To find the biaxial strain in the (10-10) plane at which Si3N4 (P31c) has a mean nearest-neighbour distance of 1.7322 Å (within 0.0010 Å), I did a series of MACE-MPA-0 runs with MACE 0.3.16. We can run at -2.4, -1.6, -0.8 and 0 %, but not at anything in between or beyond those.

I started at -2.4 %, which gave 1.7191 Å.

So far the value had come out too low. As stretching a crystal usually moves its atoms apart, the sensible next step was -0.8 %, and that run gave 1.7320 Å.

That falls within the tolerance, so no further runs were needed.